## Which of the films with (11-20) faces has the surface energy we want

The question was which of 9 films with (11-20) faces comes to a surface energy of 1.924 J/m², within 0.020 J/m². I calculated the surface energy one candidate at a time with PET-OMat-S+D3(BJ) in UPET 0.3.1. For each candidate, the mean nearest-neighbour distance is known from earlier calculations. Here they are:

\begin{tabular}{lrrr}
\hline
candidate & crystal structure & film & mean nearest-neighbour distance (Å) \\
\hline
Al2GaSbAs2(11-20) & P3m1 & 4.1 Å & 2.4589 \\
MgZn4Se4S(11-20) & R3m & 4.0 Å & 2.3697 \\
CdTe(11-20) & wurtzite & 9.3 Å & 2.7929 \\
HgZnTe2(11-20) & R3m & 4.4 Å & 2.6443 \\
ZnBe3Te2S2(11-20) & R3m & 9.6 Å & 2.2048 \\
Ga3AsP2(11-20) & P3m1 & 3.9 Å & 2.3334 \\
CdHgS2(11-20) & P3m1 & 6.2 Å & 2.4815 \\
AlGaO3(11-20) & R3c & 7.4 Å & 1.8530 \\
CdS(11-20) & wurtzite & 4.1 Å & 2.4804 \\
\hline
\end{tabular}

In earlier results for films with (11-20) faces, the ones with a larger mean nearest-neighbour distance mostly have a lower surface energy, so I picked candidates with that in mind. For Ga3AsP2(11-20), the first one I calculated, the result was 0.773 J/m². Since the result was below the target, I moved to AlGaO3(11-20), with a smaller mean nearest-neighbour distance of 1.8530 Å, and got 1.931 J/m². This is therefore the crystal the search was meant to find, reached after two runs.